### A beginner's guide to choosing among films that contain zirconium by density of states near the Fermi level

Here we search 8 films that contain zirconium for one with a density of states near the Fermi level of 1.381 states/eV per atom, with a tolerance of 0.030 states/eV per atom. Each step is a PBEsol calculation in VASP 6.6.1 for a single candidate.

The following table collects the mean nearest-neighbour distance of each candidate from earlier calculations.

```
candidate         crystal structure                     film  mean nearest-neighbour distance (Å)
Zr3Hf(0001)                P6_3/mmc                    7.6 Å                                3.053
Sc2Zr3(0001)                      –  13 Å, Sc at the surface                                3.093
Zr3CN2(001)                  I4/mmm                    6.9 Å                                2.245
ZrNiSi2(010)                 Pmn2_1                   11.3 Å                                2.425
Zr2Ni(101)                   I4/mcm                   10.0 Å                                2.608
ZrFe2Si2(100)                I4/mmm                    5.7 Å                                2.344
Zr3Ta5Nb2N5(100)                  –   8 Å, Nb at the surface                                2.114
ZrTiN(100)                   Pmn2_1                    4.7 Å                                2.015
```

A useful pattern from earlier results: among films that contain zirconium, a larger mean nearest-neighbour distance mostly comes with a higher density of states near the Fermi level. We will use this as a guide. We start with Zr3Ta5Nb2N5(100). The calculation gives 0.785 states/eV per atom. The result is below the target. Following the rule of thumb, we move to a larger mean nearest-neighbour distance and choose Zr2Ni(101) (2.608 Å), which gives 1.156 states/eV per atom. We are below the target, so we go to Zr3Hf(0001), whose mean nearest-neighbour distance of 3.053 Å is larger. This gives 1.594 states/eV per atom. The search is now finished, and it has not found the crystal we were after. From the rule behind the search and the values computed so far, the mean nearest-neighbour distance should fall between 2.608 Å and 3.053 Å. Checking the remaining candidates shows that none of them is in this range. The nearest result came from Zr3Hf(0001), at 1.594 states/eV per atom.